The aim was to find the biaxial strain in the (001) plane at which the density of Tl3AsSe2S (Cm) reached 7.59 g/cm³, within 0.01 g/cm³. This was answered with PBEsol calculations in VASP. The set of settings was fixed in advance at 0, +0.75, +1.5 and +2.25 %, so runs could be made at these values only.

The first run, at 0 %, gave 7.70 g/cm³. With the value so far too high, the search moved to the side indicated by the physics, because stretching a crystal usually lowers its density. The run at +0.75 % gave 7.65 g/cm³.

The last two runs, joined by a straight line, met the target near +1.65 %. The next run used +1.5 %, as near as was available, and gave 7.59 g/cm³. The value lay within the tolerance, which ended the search.